Here we search 13 crystals that contain ruthenium for a volume per atom of 11.650 Å³, allowing 0.400 Å³. The calculations use PBEsol in the unnamed plane-wave code and treat one candidate at a time. For every candidate the mean atomic mass is known in advance, as listed below.

| candidate | structure | mean atomic mass (u) |
|---|---|---|
| SrRuSe3 | Imma | 85.1 |
| NiRu11 | P-6m2 | 97.5 |
| Ti3Al3Co2IrRu3 | Imm2 | 69.8 |
| Ru4W | I4/m | 117.6 |
| Lu2Fe3Ru3Si4 | P2/m | 77.8 |
| Sr2RuSnO6 | P4/mmm | 49.1 |
| CuRu3 | P4/mmm | 91.7 |
| Sr2TiRuO6 | Fm-3m | 42.0 |
| NbRuCN | R3m | 55.0 |
| Sr3Ru2SnO9 | P4/mmm | 48.5 |
| Mn2PtRuSb2 | Pmn2_1 | 108.3 |
| Ru3OsSb8 | C2/m | 122.3 |
| Ta2CuRu | I4/mmm | 131.6 |

To choose among the candidates, we use a trend seen in earlier results for crystals that contain ruthenium: those with a higher mean atomic mass mostly show a larger volume per atom. The first candidate is NiRu11, and its volume per atom comes out as 13.121 Å³. The result is above the target. We therefore choose a candidate with a lower mean atomic mass, namely SrRuSe3 at 85.1 u, and obtain 21.817 Å³. For SrRuSe3, the value went the wrong way, contrary to the rule of thumb. The mean atomic mass evidently does not decide everything, and the search goes on. Since the value is too high, the next candidate should have a lower mean atomic mass. We take Sr2TiRuO6, with 42.0 u, which gives 11.822 Å³. Since this falls within the tolerance, this crystal is the answer, found after three runs.